Among crystals of space group R-3m that contain oxygen: finding a crystal with a given density

The task was to find a crystal with a density of 6.59 g/cm³, within 0.20 g/cm³, among 9 crystals of space group R-3m that contain oxygen. Calculations used SG4 in VASP 6.6.1, one crystal after another.

We already had the mean atomic mass of all candidates. Here it is.

| candidate | mean atomic mass (u) |
|---|---|
| VGaO2 | 38.2 |
| TaGaO2 | 70.7 |
| CoPtO2 | 71.5 |
| CoCuO2 | 38.6 |
| AlAgO2 | 41.7 |
| Mg2AlGa3O8 | 29.5 |
| NbGaO2 | 48.7 |
| Mg2Al3GaO8 | 23.4 |
| CoPdO2 | 49.3 |

For crystals of space group R-3m that contain oxygen, earlier data linked mean atomic mass and density. A higher mean atomic mass mostly came with a higher density. That guided which candidate we tried. The first candidate was VGaO2. Its density came out as 5.92 g/cm³. This was too low. We picked AlAgO2, with a higher mean atomic mass of 41.7 u. The result was 6.34 g/cm³. From the last two results, a straight line pointed to a mean atomic mass near 43.8 u. We took NbGaO2, whose mean atomic mass was 48.7 u. It gave 6.55 g/cm³. The target was met by NbGaO2, at 6.55 g/cm³. That took three runs in all.